At what pressure does the band gap of KNaTa2O6 (Amm2) come to 4.068 eV within 0.005 eV? I determined this with HSE06@PBE calculations in GPAW. I used structures relaxed with PBEsol as input for these calculations. The available runs cover 0, 2.5, 5, 7.5 and 10 GPa and nothing in between.

At 10 GPa the result is 4.118 eV. My first run used a setting at one end of the available range, and the value came out too high. That left only the settings on one side. I ran 5 GPa next, and it gave 4.068 eV. This result meets the target within the tolerance, and two runs were enough.